I searched 10 silicon vacancies in crystals that contain tin for a defect formation energy of 3.50 eV, allowing 0.40 eV. The calculations were made with PET-OMat-S in UPET 0.3.1, one candidate after another. From earlier calculations, the outward shift of the neighbours of every candidate is already known. The values are as follows.

| candidate | crystal structure | defect | mean outward shift of neighbours (Å) |
|---|---|---|---|
| Si4Ge5Sn | R3m | Si vacancy (site 1 of 4), cell of 29 atoms | -0.2 |
| Si3Sn | R-3m | Si vacancy (next to 1 Si and 3 Sn), cell of 31 atoms | -0.3 |
| Mg2SiSnN4 | I-4 | Si vacancy, cell of 31 atoms | 0.4 |
| CdSiSnO5 | C2/c | Si vacancy, cell of 47 atoms | -0.1 |
| Si7Sn3 | R3m | Si vacancy (site 1 of 7), cell of 29 atoms | -0.6 |
| Si5Ge3Sn2 | Cm | Si vacancy (site 1 of 5), cell of 29 atoms | -0.4 |
| Si5SnC6 | P3m1 | Si vacancy (site 2 of 5), cell of 47 atoms | 0.2 |
| SiGeSnN4 | Cm | Si vacancy (4-fold site), cell of 27 atoms | 0.4 |
| SiGe3Sn2 | P3m1 | Si vacancy (next to 4 Sn), cell of 35 atoms | -0.4 |
| Si3GeSn2 | P3m1 | Si vacancy (next to 3 Ge and 1 Si), cell of 23 atoms | -0.6 |

For silicon vacancies in crystals that contain tin, earlier results indicate that the defect formation energy is mostly higher where the outward shift of the neighbours is larger. The choice of candidates followed this.

The first calculation, for the Si vacancy in SiGe3Sn2, gave 1.27 eV. That is too low, so I took a crystal with a larger outward shift of the neighbours next: the Si vacancy in CdSiSnO5, with an outward shift of the neighbours of -0.1 Å. It gave 11.89 eV. A straight line through the last two results puts the target at an outward shift of the neighbours of about -0.3 Å. Of the candidates left, the Si vacancy in Si3Sn comes nearest, at -0.3 Å, and it gave 1.35 eV. From a linear estimate through the last two results, an outward shift of the neighbours of about -0.3 Å would be needed. The nearest candidate left was the Si vacancy in Si4Ge5Sn, at -0.2 Å, giving 2.48 eV. I regret that the search ended without finding a crystal that meets the requirement. By the rule that guided it and by the results obtained, the outward shift of the neighbours of the wanted crystal should fall between -0.2 Å and -0.1 Å. No untried candidate lies in that interval. Of all the crystals computed, the Si vacancy in Si4Ge5Sn came closest, with 2.48 eV.